Finding a wanted effective electron mass within crystals that contain scandium

Among 10 crystals that contain scandium, one with an effective electron mass of 0.39 mₑ, within 0.01 mₑ, was sought. Candidates were calculated one after another with LDA in CP2K 2026.2. Before these calculations, the structures were relaxed with r2SCAN.

For reference, the candidates' minimum direct gaps from earlier calculations were as follows.

```
candidate   structure  minimum direct gap (eV)
YScGa4N6           Cm                     2.66
YScIn2N4         P4mm                     0.54
ScInO3            R-3                     3.31
Sc4InN5          Immm                     0.72
Sc2GaInO6          R3                     3.22
ScAlN2             Cm                     0.53
YScInN3            Cm                     1.21
Sc2AlIn3N6       C2/m                     2.34
YSc2GaN4         Cmmm                     0.40
Sc2BN3         P6_3mc                     2.56
```

For crystals that contain scandium, earlier results indicated that the effective electron mass was mostly larger when the minimum direct gap was larger. Candidates were picked on that basis. For Sc2AlIn3N6, the first candidate, the result was 0.22 mₑ. The result lay below the target. The next candidate, ScInO3, had a larger minimum direct gap (3.31 eV) and gave 0.43 mₑ. A straight line through the two latest results set the target near a minimum direct gap of 3.13 eV, so Sc2GaInO6, at 3.22 eV, was calculated next. It gave 0.43 mₑ. Too high. A smaller minimum direct gap was sought, and YScGa4N6, at 2.66 eV, gave 0.49 mₑ. For YScGa4N6, the value went the wrong way despite the rule of thumb. The minimum direct gap alone did not decide the outcome, and the search went on. Since the value exceeded the target, Sc2BN3 was chosen for its smaller minimum direct gap of 2.56 eV. Its result was 0.39 mₑ. This was the crystal sought, and the search for 0.39 mₑ ended after five runs.